For GaIn2As3 (I-4m2), the biaxial strain in the (001) plane is varied until the volume per atom is within 0.07 Å³ of 26.54 Å³. The runs use PBEsol in GPAW 26.7.0. Only the following settings can be computed: -3, -1.5, 0, +1.5 and +3 %.

The first run, at 0 %, gives 26.33 Å³. The next run uses +3 % and gives 27.00 Å³. It was chosen because the value so far is too low and stretching a crystal usually gives it more volume. The linear estimate from the last two runs is about +0.9 %. The closest setting that can be run is +1.5 %, and it gives 26.68 Å³. The results for 0 % and +1.5 % enclose 26.54 Å³, yet both fall outside the tolerance, and these two settings are neighbours. The best available result is therefore 26.68 Å³, from +1.5 %. On a straight line between the two, the target is reached at about +0.9 %.